**Search over biaxial strain in the (0001) plane for a target band gap in W2TeSeS2 (P3m1)**

The objective was a band gap of 0.91 eV (tolerance 0.01 eV) for W2TeSeS2 (P3m1), adjusted through the biaxial strain in the (0001) plane. Runs were done in VASP with r2SCAN+D3(BJ). The available runs covered -3, -2, -1 and 0 %, and nothing in between or beyond.

Run one was done at -3 % and gave 0.96 eV. The initial setting was at one end of the range, and the result was too high. All remaining candidates lay on one side of it. The next run used -1 % and gave 0.87 eV. By linear estimate from the two latest runs, the target lay near -1.9 %. The next run used -2 % and gave 0.91 eV. This satisfied the target value, 0.91 eV, within the tolerance. The search was stopped after three runs.